Search over pressure for a target lattice parameter c of ZnSnO3 (R32)

It is to be determined at which pressure the lattice parameter c of ZnSnO3 (R32) is 13.8941 Å, with a tolerance of 0.0200 Å. PBEsol calculations in VASP are used for this. Only the settings 0, 5, 10 and 15 GPa are available for the runs.

A first run was made at 0 GPa, giving 14.2231 Å. It is known that pressure usually shortens the lattice parameters. As the current value is too high, 10 GPa is chosen for the next run, and a value of 13.8915 Å is obtained. This agrees with the target of 13.8941 Å within the tolerance. The search is therefore completed, after two runs. Interpolation between the runs places the exact value of 13.8941 Å at about 9.92 GPa.